Finding a target minimum direct gap among crystals that contain arsenic

We search 14 crystals that contain arsenic for a minimum direct gap of 1.76 eV, within 0.06 eV. Each candidate is calculated in turn with WC in GPAW. All structures were first relaxed with PBEsol. The calculations here used those structures.

We already know the mean atomic mass of every candidate. The values are listed here.

\begin{tabular}{lr}
\hline
candidate & mean atomic mass (u) \\
\hline
Nb2SbAsO8 (P1) & 43 \\
Ba2AsCl (R-3m) & 96 \\
Tl3AsSe3 (R3m) & 132 \\
Al2InAsP2 (P3m1) & 51 \\
Si3As4 (P31c) & 55 \\
Al3In5AsP7 (Cm) & 59 \\
KAsS2 (R-3m) & 45 \\
Ga2AsP (F-43m) & 61 \\
Sb3AsSe3 (R3m) & 97 \\
B4Sb2AsP (I-42m) & 49 \\
AlGaInAs3 (Imm2) & 73 \\
Ga3SbAsP (Imm2) & 73 \\
AlAs (wurtzite) & 51 \\
Al3InAs3P (Cm) & 56 \\
\hline
\end{tabular}

In earlier results for crystals that contain arsenic, the mean atomic mass and the minimum direct gap mostly move in opposite directions. A higher mean atomic mass thus points to a smaller minimum direct gap. This guides the choice.

We start with Al3InAs3P. The calculated minimum direct gap is 1.43 eV.

The result is too low. We turn to a lower mean atomic mass and choose Nb2SbAsO8 (43 u). It yields 2.00 eV.

The last two results define a straight line. It meets the target at a mean atomic mass of about 48 u. B4Sb2AsP, at 49 u, is nearest among those left. It yields 0.82 eV.

By a straight line through the last two results, the target needs a mean atomic mass of about 44 u. We pick KAsS2, whose mean atomic mass of 45 u is closest. It gives 1.72 eV.

This is the crystal that was looked for. The search took four runs.